**Finding the thickness of a film with (10-10) faces that gives CdSe (wurtzite) a chosen band gap**

Calculations with PBE in GPAW are used to answer one question: at which thickness of a film with (10-10) faces does CdSe (wurtzite) reach a band gap of 1.359 eV, within 0.030 eV? Before these calculations, each structure had been relaxed with PBEsol. The choice is restricted. Runs are possible at 3.7, 7.4, 11.2 and 14.9 Å, and not at values in between.

The first run, at 11.2 Å, gives 1.186 eV. We are below the target so far. To learn which way to go, we calculate at 7.4 Å as well, which gives 1.355 eV. We are now within the tolerance, and the search is complete.